Which of the crystals that contain gallium has the wanted minimum optical phonon frequency

Aim: among 13 crystals that contain gallium, find one with a minimum optical phonon frequency of 127 cm⁻¹, within 4 cm⁻¹. Candidates are calculated one by one with PET-OMat-S in UPET. The table lists the bulk modulus of each candidate, as known from earlier calculations.

\begin{tabular}{lr}
\hline
candidate & bulk modulus (GPa) \\
\hline
Ca2Ga3Ag3 (Pm) & 50.4 \\
Al3GaNi4 (P4/mmm) & 156.9 \\
Nb4Zn3Ga6Si3 (Pmm2) & 124.1 \\
Cr3GaB4 (Pmmm) & 216.7 \\
GaB4P5 (Cm) & 128.3 \\
MgGaB2C2 (Pmm2) & 109.3 \\
Al2Ga3InN6 (P31m) & 166.0 \\
Ga2InN3 (P3m1) & 144.0 \\
Ga3In2As4P (I-4m2) & 55.9 \\
LuScGaAu (F-43m) & 84.2 \\
Zn2GaInNi4 (Pmmm) & 138.0 \\
Sc4GaN5 (C2/m) & 192.0 \\
MnGaCu2Te4 (I-4) & 47.5 \\
\hline
\end{tabular}

For crystals that contain gallium, earlier results suggest that the minimum optical phonon frequency is mostly higher where the bulk modulus is higher, so the choice follows the bulk modulus.

Starting with LuScGaAu, the calculated minimum optical phonon frequency is 37 cm⁻¹. The result is too low. Next comes Cr3GaB4, whose bulk modulus is higher (216.7 GPa). It gives 129 cm⁻¹. This is the crystal that was wanted, and the search ends.